We looked for a crystal with a bulk modulus of 149.44 GPa, within 6.00 GPa, among 11 crystals of four elements. Each candidate was calculated in turn with MACE-MPA-0+D3(BJ) in MACE 0.3.16. Earlier calculations had already given the formation energy for every candidate. These values are collected below.

```
candidate            formation energy (eV/atom)
Ca2TiSnO6 (R3)                          -2.9140
BeCd2HgS4 (Pmm2)                        -0.6253
Hf2AsClO2 (P2_1)                        -2.3609
HfPtSe2S2 (Pm)                          -0.8838
GeSn3Se3S5 (Pm)                         -0.4236
CdCu2GeTe4 (I-4)                        -0.0871
Bi2Sb2Te3S3 (C2/m)                      -0.2807
HfGeSn2O8 (P2/m)                        -2.3386
Hf2AlPt2Sb (I-42d)                      -0.9429
Mg2SiSnO6 (R3)                          -2.6205
Ti4Co4SbAs3 (P-43m)                     -0.7746
```

Among crystals of four elements, a higher formation energy had mostly gone with a lower bulk modulus in earlier results. The choice of candidates followed this trend. A first calculation, for HfPtSe2S2, gave a bulk modulus of 38.79 GPa. This was too low, so a crystal with a lower formation energy was taken next: Mg2SiSnO6, whose formation energy was -2.6205 eV/atom. It gave 166.19 GPa. A straight line through the two most recent results met the target at a formation energy of about -2.3922 eV/atom. Since Hf2AsClO2 came nearest with -2.3609 eV/atom, it was taken next and gave 124.05 GPa. The search ended without a match. Taken together with the rule that had guided it, the results indicated that the desired crystal would have its formation energy between -2.6205 eV/atom and -2.3609 eV/atom, yet none of the candidates still untried fell within that range. The nearest value obtained was that of Mg2SiSnO6, at 166.19 GPa.